The aim is to find which of 10 films with (001) faces has an ionisation energy of 6.473 eV, within 0.090 eV, calculating one candidate at a time with LDA in SIESTA. The crystal structures used here had been relaxed beforehand with PBEsol.

Each candidate's band gap, taken from earlier calculations, appears in the following table.

```
candidate	crystal structure	film	band gap (eV)
TaInO4(001)	P2/c	10.3 Å	2.6
SiGeO4(001)	P-42_1m	16.7 Å	0.8
PbTe(001)	rock salt	9.6 Å	0.8
AlPO4(001)	P2_1	4.5 Å	5.7
PtP2(001)	Pa-3	5.7 Å	0.5
MgTa2O6(001)	P4_2/mnm	4.6 Å	1.5
TiGeO4(001)	I4_1/a	10.2 Å	2.5
Ta3N5(001)	Cmcm	5.1 Å	0.6
Al4SiO8(001)	C2/m	14.8 Å	2.5
ZrTiO4(001)	C2/m	14.4 Å	2.5
```

Earlier results for films with (001) faces show that those with a larger band gap mostly have a higher ionisation energy. This guides the choice among the candidates.

The search begins with TaInO4(001), which gives 6.867 eV.

Since the result is too high, TiGeO4(001) is chosen next for its smaller band gap of 2.5 eV, and it gives 7.358 eV.

This moved away from the target. Clearly band gap is not the only factor, as TiGeO4(001) shows, and the search continues. Since the result is above the target, MgTa2O6(001) is chosen next for its smaller band gap of 1.5 eV. Its result is 7.494 eV.

Contrary to the rule of thumb, the value for MgTa2O6(001) lies further off, so band gap does not settle everything. The search goes on from here. Since the result is too high, PtP2(001) is chosen next for its smaller band gap of 0.5 eV, and it gives 5.652 eV.

The value lies below the target. A candidate with a larger band gap is needed. SiGeO4(001), at 0.8 eV, gives 6.482 eV.

The search is complete after five runs, since this crystal meets the target.